At which pressure does the maximum zone-centre phonon frequency without LO shift of ScPdSb (half-Heusler) come to 240 cm⁻¹, within 1 cm⁻¹? Calculations with PBEsol in VASP 6.6.1 answer this. Runs can only be set up at the following settings: 0, 1.5, 3 and 6 GPa.

We start at 0 GPa and obtain 219 cm⁻¹. Since the starting setting was an extreme one and its result came out too low, the search can only move in one direction. Trying 1.5 GPa gives 224 cm⁻¹. Next, a linear estimate from the last two runs gives about 6.3 GPa, so the run is made at 6 GPa. It gives 240 cm⁻¹. The target of 240 cm⁻¹ is now met within the tolerance, and the search is complete.

To summarise, the next table shows all of these runs in the order they were performed.

| pressure (GPa) | max. phonon at Γ, no LO shift (cm⁻¹) |
|---|---|
| 0 | 219 |
| 1.5 | 224 |
| 6 | 240 |